For NbO2 (I4_1/amd), the aim is a volume per atom of 11.618 Å³ within 0.010 Å³, reached by varying the biaxial strain in the (001) plane. The runs use r2SCAN in VASP 6.6.1. Calculations are available only at the settings -1.5, -1, -0.5 and 0 %.

The opening run is made at 0 % and gives 11.814 Å³. The value obtained so far is too high. Since stretching a crystal usually gives it more volume, the next run uses -0.5 %, which gives 11.715 Å³. A linear estimate from the last two results places the target near -0.99 %. The closest setting available, -1 %, yields 11.617 Å³. With the result inside the tolerance, the search is complete after three runs.

All runs described above appear in the table below, in the order of their execution.

```json
[
  {"strain (%)": 0, "volume per atom (Å³)": 11.814},
  {"strain (%)": -0.5, "volume per atom (Å³)": 11.715},
  {"strain (%)": -1, "volume per atom (Å³)": 11.617}
]
```